**Finding the biaxial strain in the (0001) plane at which YAgSn (P6_3mc) reaches a target volume per atom**

For YAgSn (P6_3mc), the aim is to find the biaxial strain in the (0001) plane at which the volume per atom comes to 24.41 Å³, within 0.03 Å³, using SevenNet-0 calculations in SevenNet. Only the settings 0, +1.2, +2.4 and +3.6 % were available for the runs.

First, 0 % is tried, giving 24.17 Å³. It is known that stretching a crystal usually gives it more volume. With the present value too low, the next run therefore uses +1.2 %, which yields 24.41 Å³. The tolerance is satisfied at this point, which concludes the search.